I wanted to know at which biaxial strain in the (0001) plane the band gap of GaN (wurtzite) reaches 2.37 eV, within 0.01 eV. I answered this with calculations using r2SCAN in GPAW. The answer has to come from runs at -1.5, -0.75, 0, +0.75 and +1.5 %, as I cannot run at any other setting.

A first calculation at 0 % gives 2.32 eV. Too low, but from one run alone I could not tell which way to move. A second run at +1.5 % gives 2.10 eV. The step took the result away from the target, so I tried -0.75 % instead, which gives 2.35 eV. The last step went the right way but not far enough, so I ran -1.5 %, further on. It gives 2.37 eV. That result lies close enough to the target of 2.37 eV, and the search stops after four runs.

The following table repeats each run described above, in the sequence in which it was made.

| strain (%) | band gap (eV) |
|---|---|
| 0 | 2.32 |
| 1.5 | 2.10 |
| -0.75 | 2.35 |
| -1.5 | 2.37 |